The search covers 13 crystals that contain indium. The goal is a bulk modulus of 161.74 GPa, within 5.00 GPa. Each candidate is calculated in turn with SevenNet-0 in SevenNet. Earlier calculations give the formation energy for each candidate. They are listed below.

```
candidate	structure	formation energy (eV/atom)
MgIn2SnO6	P-6m2	-1.705
YInN2	I4/mmm	-0.759
Sc3InO6	R3	-3.064
Sc2GaInO6	P1	-2.582
GaIn2Sb3	P3m1	-0.115
In8Ag3Au	Pm-3m	-0.099
InAg3	Cu3Au type	-0.050
ScInN2	Pmmn	-0.836
ScAlIn2N4	P3m1	-0.670
ZnIn4GeN6	Cm	-0.012
AlGa3In6P10	C2	-0.304
AlGaIn2O6	P-6m2	-2.028
AlGaInP3	P3m1	-0.406
```

Among crystals that contain indium, those with a higher formation energy mostly have a lower bulk modulus. Earlier results show this. The search uses it.

1. The first candidate is ZnIn4GeN6. Its bulk modulus comes out at 125.97 GPa.
2. That is too low. The next candidate has a lower formation energy. It is YInN2, at −0.759 eV/atom, and it gives 150.81 GPa.
3. A linear estimate from the last two results gives a formation energy of about −1.088 eV/atom. The nearest remaining candidate is ScInN2, with −0.836 eV/atom. Its result is 165.33 GPa.

This is the crystal that was sought. The search ends.